Target: a minimum direct gap of 2.11 eV for KNbO3 (cubic perovskite), within 0.01 eV. The setting varied is biaxial strain in the (001) plane, and the minimum direct gap is calculated with PBE using CP2K. Only the following settings can be checked: 0, +0.75, +1.5 and +2.25 %.

At +2.25 %, the starting point, the result is 2.01 eV.

Run one was made at the end of the range and returned too low a value. That leaves settings on one side only. +1.5 % comes next and gives 2.05 eV.

Continuing in the same direction to +0.75 % yields 2.08 eV.

From the last two points, a linear estimate places the target at about 0.00 %. The run at 0 %, the closest setting, returns 2.11 eV.

That is within tolerance of the target, so the search stops here.

For reference, the runs are tabulated here in the sequence in which they were carried out.

| strain (%) | minimum direct gap (eV) |
|---|---|
| 2.25 | 2.01 |
| 1.5 | 2.05 |
| 0.75 | 2.08 |
| 0 | 2.11 |